For Pt8Si3Ge (P2/m), the biaxial strain in the (001) plane is varied until the volume per atom is within 0.010 Å³ of 15.495 Å³. The runs use PET-OMAD-S in UPET. Only the following settings can be computed: -0.5, 0, +0.5 and +1 %.

At 0 %, the first calculation gives 15.554 Å³. So far the result is too high. It is known that stretching a crystal usually gives it more volume. This points to −0.5 % as the next setting, and it gives 15.491 Å³. This run is within the tolerance. No further settings are tried.